Finding the biaxial strain in the (001) plane that gives NaF (rock salt) a chosen lattice thermal conductivity at 300 K

To find the biaxial strain in the (001) plane at which NaF (rock salt) has a lattice thermal conductivity at 300 K of 14.3 W/(m K) within 0.2 W/(m K), runs at several settings are calculated with PBEsol in Quantum ESPRESSO. Calculations are available only at -0.5, 0, +0.5 and +1 %.

At 0 %, the first calculation gives 15.3 W/(m K). As the value exceeds the target and the direction is not yet known, the next run is at +1 %. It gives 13.0 W/(m K). The last two runs, joined by a straight line, point to about +0.43 %. The nearest setting on offer is +0.5 %. It gives 14.3 W/(m K). The target is reached within the tolerance, and the search finishes here.